**Matching a wanted electron affinity within sheets that contain chlorine**

Among 10 sheets that contain chlorine, I looked for one with an electron affinity of 4.038 eV, within 0.050 eV. I calculated the electron affinity with PBEsol+D3(BJ) in GPAW, one candidate at a time. Before these calculations, the crystal structures were relaxed with PBE+D3(BJ).

Earlier calculations give the band gap for all candidates. I list them below.

| candidate | form | band gap (eV) |
|---|---|---|
| CaCdCl4 | single layer | 4.016 |
| MgZnCl4 | 3 layers | 4.246 |
| GaTeCl | 2 layers | 2.258 |
| BiClO | 3 layers | 2.523 |
| Mg2BrCl3 | 2 layers | 5.430 |
| LiBiBr2Cl2 | 5 layers | 2.502 |
| LiBiCl4 | single layer | 2.790 |
| Cd2HgCl6 | single layer | 2.919 |
| Cd3HgBr3Cl5 | single layer | 2.714 |
| ZnCdCl4 | single layer | 4.138 |

Earlier results show that, among sheets that contain chlorine, a larger band gap mostly goes with a smaller electron affinity. This guided which candidate I tried next. The first candidate was BiClO. Its electron affinity came out as 4.958 eV. To bring the value down, I turned to a crystal with a larger band gap. That was CaCdCl4, at 4.016 eV, which gave 4.040 eV. The value is close enough to 4.038 eV, so this crystal is the one I wanted, found after two runs.